### Selecting a crystal by Young's modulus among crystals of space group R-3 that contain oxygen

The aim is to find, among 12 crystals of space group R-3 that contain oxygen, one with a Young's modulus of 108.11 GPa, within 4.00 GPa. Candidates are calculated one at a time with SevenNet-l3i5 in SevenNet 0.13.0. From earlier calculations, the mean nearest-neighbour distance is known for every candidate:

\begin{tabular}{lr}
\hline
candidate & mean nearest-neighbour distance (Å) \\
\hline
La2ZrPbO6 & 2.224 \\
La2AlBiO6 & 2.083 \\
Sc2SnPbO6 & 2.115 \\
HfMnO3 & 2.066 \\
Ti2MnCdO6 & 1.951 \\
La2HfPbO6 & 2.202 \\
W3SeO12 & 1.876 \\
La2YAlO6 & 2.068 \\
Y2ScAlO6 & 2.008 \\
Lu3AlO6 & 2.023 \\
Lu6AlGaO12 & 2.050 \\
La2TiPbO6 & 2.126 \\
\hline
\end{tabular}

Among crystals of space group R-3 that contain oxygen, a larger mean nearest-neighbour distance has mostly gone with a lower Young's modulus in earlier results. The search uses this as a guide. The first candidate is HfMnO3, with a Young's modulus of 135.69 GPa. Too high. Next comes Sc2SnPbO6, whose mean nearest-neighbour distance is larger at 2.115 Å, and it gives 140.19 GPa. The result for Sc2SnPbO6 moved away from the target, against the rule of thumb, so mean nearest-neighbour distance is not all that counts. The search goes on. La2HfPbO6 follows, as its mean nearest-neighbour distance of 2.202 Å is larger and the last result was too high. The result is 107.18 GPa. That value lies within the tolerance, and the search among crystals ends here after three runs.